At which biaxial strain in the (0001) plane does the band gap of AlGaIn2O6 (R3) reach 1.964 eV, within 0.020 eV? Calculations with PBE in Quantum ESPRESSO 7.5 are used to find out. Runs can be done only at -1.6, -0.8, 0, +0.8 and +1.6 %, and at no other settings.

The first run, at +0.8 %, gives 1.772 eV. This is too low, and the right direction is not yet known. At +1.6 %, the second run gives 1.663 eV. By a linear estimate from the last two points, the target sits at about -0.61 %. The run at -0.8 %, the closest available, gives 1.962 eV. This is close enough to 1.964 eV, and the search ends.